Finding the share of Zn replaced by Mg that gives Zn4Cd4Te5Se3 (Pm) the formation energy we want

We run VASP with PBEsol on Zn4Cd4Te5Se3 (Pm) and change the share of Zn replaced by Mg until the formation energy lands on -0.596 eV/atom, within 0.010 eV/atom. We can only run calculations at 0, 25, 50, 75 and 100 %, so those are the settings we have to work with.

We start at 100 % and get -0.691 eV/atom. Starting at an end of the range, we get a value that is too low. That leaves one direction to search in. 50 % comes next and gives -0.556 eV/atom. Fitting a straight line to the last two results, we land at roughly 65 %. The closest setting is 75 %, and there we get -0.623 eV/atom. Here the search runs out of settings. -0.596 eV/atom sits between what 50 % and 75 % give, and those two are neighbours, but each falls outside the tolerance. The best we have is 75 % at -0.623 eV/atom. A straight line between their results crosses -0.596 eV/atom near 65 %.